Below, the thickness of a film with (101) faces is varied for TiO2 (I4_1/amd) until its surface energy lies within 0.01 J/m² of 0.67 J/m². The calculations were done in the unnamed code with r2SCAN. Keep in mind that runs exist for 3.5, 7, 10.5 and 14 Å only.

The search begins with a run at 7 Å. The result is 0.60 J/m². This value is too low. With only one run we cannot tell in which direction to move, so we try 3.5 Å next and get 0.55 J/m². This step took us away from the target, so we go to the other side, to 10.5 Å. The result is 0.65 J/m². The last step went the right way but not far enough, so the next run is at 14 Å, further on. It gives 0.67 J/m². With this result the target of 0.67 J/m² is met, and the search ends.